## Finding the pressure that gives ReO3 (ReO3 type) a target Drude plasma energy

At which pressure does the Drude plasma energy of ReO3 (ReO3 type) come to 5.990 eV, within 0.010 eV? Calculations with PBEsol in VASP 6.6.1 answer the question. For this question, the data set offers runs at 0, 5, 10 and 15 GPa and nowhere else.

The first run, at 0 GPa, gives 5.718 eV. A value that is too low at the outermost setting leaves only one direction open. The search therefore tries 10 GPa next and obtains 5.901 eV. A linear estimate from the last two runs puts the target near 14.9 GPa. We run at 15 GPa, the closest setting available, and obtain 5.983 eV. With this result inside the tolerance, the search is complete.

The table below lists every run described above, in the order we made them.

| pressure (GPa) | Drude plasma energy (eV) |
|---|---|
| 0 | 5.718 |
| 10 | 5.901 |
| 15 | 5.983 |